Calculations with MACE-MPA-0, run in MACE 0.3.16, are used here to find the pressure that brings the lattice parameter c of Ti8Si5Ge3 (Cm) to 6.46 Å within 0.01 Å. The search is confined to 0, 2, 4 and 8 GPa, as these are the only settings at which runs can be made.

To begin with, a calculation at 0 GPa yields 6.63 Å. The result so far is too high, and physics points the way: pressure usually shortens the lattice parameters. Moving accordingly to 4 GPa gives 6.54 Å. A straight line through the last two runs reaches the target at about 7.6 GPa. The nearest available setting is 8 GPa, which gives 6.45 Å. That is within the tolerance, so the search ends after three runs.